The aim here is to find the biaxial strain in the (001) plane at which the volume per atom of ZrHfN2 (P4/mmm) reaches 11.63 Å³, within 0.02 Å³. Calculations with r2SCAN in VASP provide the answer. Runs are available at -0.8, 0, +0.8 and +1.6 % and at no other settings.

To begin with, a run at +0.8 % gives 11.92 Å³. So far the result is too high. Physics offers a guide here: stretching a crystal usually gives it more volume. Following that hint, the next run uses -0.8 % and yields 11.63 Å³. At -0.8 %, with 11.63 Å³, the target is reached after two runs.